## A search among mercury-doped crystals for a given substitution energy

Which of 12 mercury-doped crystals has a substitution energy of 3.5 eV, within 0.3 eV? To find out, we calculate the substitution energy of one candidate after another with PET-OMat-S+D3(BJ) in UPET 0.3.1.

The following table lists the distance to the site's neighbours of each candidate, taken from earlier calculations.

| candidate | crystal structure | defect | mean distance to neighbours (Å) |
|---|---|---|---|
| Ga3InTe2Se2 | P3m1 | Hg-doped, cell of 32 atoms | 2.69 |
| Al2GaN3 | Cm | Hg-doped, cell of 36 atoms | 2.22 |
| InSe | P-6m2 | Hg-doped, cell of 32 atoms | 2.73 |
| RbAu | CsCl type | Hg-doped, cell of 32 atoms | 3.66 |
| ZnCN2 | I-42d | Hg-doped, cell of 48 atoms | 2.29 |
| AlCdAsSe | R3m | Hg-doped, cell of 28 atoms | 2.66 |
| AlGaIn2P4 | P3m1 | Hg-doped, cell of 32 atoms | 2.53 |
| AlGa2InAs4 | R3m | Hg-doped, cell of 48 atoms | 2.62 |
| LaGaO3 | R-3c | Hg-doped, cell of 30 atoms | 2.24 |
| Ag3Br2Cl | P-3m1 | Hg-doped, cell of 24 atoms | 2.97 |
| GaIn3Se3S | P3m1 | Hg-doped, cell of 32 atoms | 2.71 |
| Na3AgO | Pm-3m | Hg-doped, cell of 35 atoms | 3.32 |

For mercury-doped crystals, previous results indicate that the substitution energy is mostly lower where the distance to the site's neighbours is larger. This trend is used to choose candidates. The search begins with Hg-doped ZnCN2. Its calculated substitution energy is 2.2 eV. This is too low, so a crystal with a smaller distance to the site's neighbours is next: Hg-doped Al2GaN3, whose distance to the site's neighbours is 2.22 Å. It gives 6.7 eV. The result lies above the target. We therefore move to a larger distance to the site's neighbours and calculate Hg-doped LaGaO3 (2.24 Å), which yields 6.2 eV. The search ends here without a match. Based on the results so far and the rule that guided the search, the wanted crystal should have a distance to the site's neighbours between 2.24 Å and 2.29 Å, but none of the untried candidates falls in that range. The closest result came from Hg-doped ZnCN2, at 2.2 eV.